The question is at which strain along [0001] under uniaxial stress the density of TaNbCN (P3m1) reaches 10.97 g/cm³, within 0.02 g/cm³. Calculations with r2SCAN in VASP 6.6.1 answer it. Values can be obtained at -2.4, -1.2, 0, +1.2 and +2.4 %, but not in between.

The first run, at 0 %, gives 11.15 g/cm³.

So far the value is too high. It is known that stretching a crystal usually lowers its density. The search therefore moves to +1.2 %, which gives 11.06 g/cm³.

A straight line through the last two runs reaches the target at about +2.4 %. The nearest setting available is +2.4 %. It gives 10.97 g/cm³.

This is within the tolerance. The search ends here.